The share of Ge replaced by Si that brings ZnGeN2 (P2_1/c) to the wanted refractive index

For ZnGeN2 (P2_1/c), I look for the share of Ge replaced by Si at which the refractive index comes to 2.171, within 0.008, using r2SCAN in the unnamed code. The available runs cover 0, 25, 50, 75 and 100 %, with nothing in between.

The first result, at 0 %, is 2.316. The first run was made at an extreme of the available settings, and the value obtained was too high. Only the settings on one side therefore remain, and 25 % is taken next. It gives 2.268. The linear estimate from the last two runs puts the target at about 76 %. At 75 %, the closest setting I can use, the value is 2.185. The value moves toward the target without reaching it, so I go on to 100 % and get 2.147. Although 2.171 falls between the results for the neighbouring settings 75 % and 100 %, neither of them comes within the tolerance, so the search ends without a match. Of the two, 75 % comes closest with 2.185, and interpolating linearly between them puts the target near 84 %.